Among 12 crystals of space group P4/mmm, which one reaches a density of 1.363 g/cm³, to within 0.300 g/cm³? Candidates are calculated one by one with PBE in VASP. For all candidates the mean atomic mass is known in advance:

| candidate | mean atomic mass (u) |
|---|---|
| GaIn2N | 78.34 |
| Ca | 40.08 |
| GaSb4 | 111.35 |
| MgS2I3 | 78.19 |
| Sr2AlO | 54.56 |
| Y2Si2F | 50.60 |
| Al3O2 | 22.59 |
| KScS2 | 37.04 |
| TaW2Ge3 | 127.75 |
| Dy2H | 108.67 |
| KMgF3 | 24.08 |
| NbIr | 142.56 |

The choice is guided by earlier results for crystals of space group P4/mmm. In these, crystals with a higher mean atomic mass mostly also have a higher density.

Starting with TaW2Ge3, the density is 9.513 g/cm³.

Above target. The next choice is Ca, with a lower mean atomic mass of 40.08 u, giving 1.554 g/cm³.

This is the crystal that was looked for, so the search ends here.